**Tuning the volume per atom of NbW3S8 (Pmm2) through the biaxial strain in the (010) plane**

Which biaxial strain in the (010) plane gives NbW3S8 (Pmm2) a volume per atom of 18.83 Å³? A result within 0.06 Å³ counts as a hit. Runs are made with PBE+D3(BJ) in the unnamed code. The calculations can be done only at 0, +1.2, +2.4 and +3.6 %.

We begin with 0 %. This gives 17.65 Å³. The last result was too low. The next step follows from the fact that stretching a crystal usually gives it more volume. We therefore try +2.4 %. The run gives 18.41 Å³. A linear estimate from the last two runs points to about +3.7 %. We take the nearest setting, +3.6 %. The result is 18.80 Å³. This result matches 18.83 Å³ within the tolerance. So the search is complete.

Every run from this section appears in the following table. The rows follow the order of the runs.

| strain (%) | volume per atom (Å³) |
|---|---|
| 0 | 17.65 |
| 2.4 | 18.41 |
| 3.6 | 18.80 |